Search over share of Sc replaced by In for a chosen Debye temperature of Sc5AlN6 (P2/m)

This search looks for the share of Sc replaced by In that brings the Debye temperature of Sc5AlN6 (P2/m) to 608 K, to within 20 K, using PET-OMat-S+D3(BJ) calculations in UPET 0.3.1. The set of permitted settings is limited to 0, 40, 60 and 80 %.

The initial run is made at 40 % and gives 701 K. The value is above the target, and the direction is not yet known. A second run is made at 80 %, giving 544 K. The linear estimate from the last two runs is about 64 %. The run at 60 %, the closest available setting, gives 601 K. The result matches the target 608 K within the tolerance, so no further runs are needed.